This example asks at which biaxial strain in the (001) plane the strain normal to the plane of ScAlGa2N4 (P-42m) equals 1.136 %, to within 0.100 %. We answer it by calculations in UPET with PET-OMAD-S. Calculations are available only at the following settings: -1, -0.5, +0.5 and +1 %.

The first run, at +1 %, gives −1.242 %. The value so far is too low. Since a crystal that is stretched in a plane usually gets thinner across it, the next setting should lie on the side this indicates, so we try −0.5 %. It gives 0.571 %. From a straight line through the two most recent results, the target lies at about −0.97 %. So the next run is at −1 %, the nearest available setting. It gives 1.150 %. The search therefore ends after three runs, since the result is within the tolerance.